Which of 11 crystals that contain oxygen has a minimum direct gap of 2.86 eV, within 0.20 eV, is determined by calculating the minimum direct gap of one candidate at a time with HSE06@PBE in GPAW 26.7.0. Structural relaxation preceded the calculations and was carried out with PBEsol. The mean atomic mass of each candidate is already known and is listed below.

| candidate | structure | mean atomic mass (u) |
|---|---|---|
| YBi2ClO4 | P4/mmm | 75.79 |
| AlNO4 | P2_1 | 17.50 |
| Li5TaO5 | C2/m | 26.88 |
| Rb2PbO3 | Cmcm | 71.02 |
| NaNO2 | Imm2 | 17.25 |
| PtPb4O6 | R-3c | 101.81 |
| Mg3ZnO4 | C2/m | 25.29 |
| Y3GaO6 | R3 | 43.24 |
| AlGaAg2O4 | Pc | 47.06 |
| ZnCdO2 | Pmn2_1 | 52.45 |
| BaHfAl2O6 | P4/mmm | 46.58 |

Earlier results show that for crystals that contain oxygen the minimum direct gap is mostly smaller when the mean atomic mass is higher. The choice of candidates follows this trend. The first calculation, for NaNO2, gives 4.58 eV. The result is too high. The next candidate therefore has a higher mean atomic mass: Y3GaO6, at 43.24 u, which gives 6.07 eV. Contrary to expectation from the mean atomic mass, the result for Y3GaO6 is further from the target. The search proceeds with the remaining candidates. With the value too high, the next choice is YBi2ClO4, whose mean atomic mass of 75.79 u is higher. The calculation gives 2.75 eV. With this result the target of 2.86 eV is met within the tolerance, and the search among the crystals ends here.